At which biaxial strain in the (10-10) plane does the volume per atom of Li2Mg3Au (P-3m1) come to 18.45 Å³, within 0.04 Å³? Calculations with PET-OMat-S in UPET 0.3.1 are used to answer this. Runs can be performed at -1.5, -0.75, 0, +0.75 and +1.5 %, and at no other setting.

The search starts at 0 %, with a result of 18.28 Å³.

It is known that stretching a crystal usually gives it more volume. As the value was too low, the search moved to +0.75 %, and the result was 18.46 Å³.

This is within the tolerance, and the search was stopped after two runs.

By interpolation between the runs, the value 18.45 Å³ corresponds to about +0.708 %.